## Finding the right biaxial strain in the (100) plane for the density of CdPb3Se4 (C2/m)

We looked for the biaxial strain in the (100) plane that brings the density of CdPb3Se4 (C2/m) to 8.22 g/cm³, with a tolerance of 0.02 g/cm³, using PBEsol in VASP. The runs were limited to -1.5, 0, +1.5 and +3 %, so no other settings were available to us.

The run at 0 % comes out at 8.12 g/cm³. Our current value is too low. From physics we expect that stretching a crystal usually lowers its density. Following that, we chose −1.5 %, and it gave 8.23 g/cm³. That is within the tolerance, so the search stops here. If we interpolate between our runs, the value would be exactly 8.22 g/cm³ at roughly −1.36 %.